# Matching the volume per atom of LiGa2AgO4 (P3m1) to a target by changing the strain along [0001] under uniaxial stress

This section finds the strain along [0001] under uniaxial stress that gives LiGa2AgO4 (P3m1) a volume per atom of 11.57 Å³. The tolerance is 0.01 Å³. PET-OMAD-S+D3(BJ) calculations in UPET are used. Calculations can be done at -2.4, -1.2, 0, +1.2 and +2.4 % only.

The first run, at 0 %, gives 11.68 Å³.

So far the value is too high. We know that stretching a crystal usually gives it more volume. The search therefore moves to -2.4 % and obtains 11.57 Å³. This value is within the tolerance of the target. The search took two runs in total.